This record addresses the following question: at which strain along a shortest lattice vector under uniaxial stress does the maximum atomic spin moment of NbVS4 (single layer) reach 0.883 μB, within 0.004 μB? The answer is determined by calculations with WC in FLEUR. The geometries used here were obtained from an earlier relaxation with PBE. The search is restricted to the computed settings, namely -2, -1, 0, +1 and +2 %.

A first calculation at 0 % gives 0.860 μB. This is below the target. Since one run does not show which direction to take, a second run is made at +2 %, giving 0.899 μB. From the last two points, a linear estimate puts the target at roughly +1.2 %. The nearest setting is +1 %, where the result is 0.881 μB. With this result the target of 0.883 μB is met within the tolerance, and the search ends.

The runs described above are listed in the table below in the order in which they were carried out.

| strain (%) | max. spin moment of an atom (μB) |
|---|---|
| 0 | 0.860 |
| 2 | 0.899 |
| 1 | 0.881 |